Locating the share of Cl replaced by Br at which Y2PCl3 (P4/mmm) attains a given mean nearest-neighbour distance

We sought the share of Cl replaced by Br at which the mean nearest-neighbour distance of Y2PCl3 (P4/mmm) reaches 2.7406 Å to within 0.0060 Å, using PBEsol calculations in SIESTA. Runs are available at 0, 33.3, 66.7 and 100 % and at no other settings.

An initial calculation at 100 % returned 2.7604 Å. An extreme setting was used for the first run, and its value exceeded the target. The remaining candidates therefore all lay to one side of it. Moving to 33.3 % gave 2.6974 Å.

A linear estimate based on the last two runs places the target near 79 %. We therefore calculated at 66.7 %, the closest available setting, and obtained 2.7389 Å. The result is within the tolerance, and no further runs were needed. In total the search took three runs.